Which share of S replaced by Se sets the lattice parameter a of ZnS (zinc blende) to a given value

Calculations with r2SCAN in VASP were used to find the share of S replaced by Se at which the lattice parameter a of ZnS (zinc blende) is 5.39 Å, within 0.01 Å. Only 0, 25, 50, 75 and 100 % can be run, and nothing in between.

The initial calculation at 25 % gives 5.46 Å.

Above the target, and one run cannot tell which way to move. At 50 %: 5.52 Å.

That step went the wrong way, so next is 0 %, on the other side: 5.39 Å.

That is close enough to 5.39 Å to be within the tolerance, so no further runs are needed.

Below is the complete record of runs, in chronological order.

```
share replaced (%)  a (Å)
25                   5.46
50                   5.52
0                    5.39
```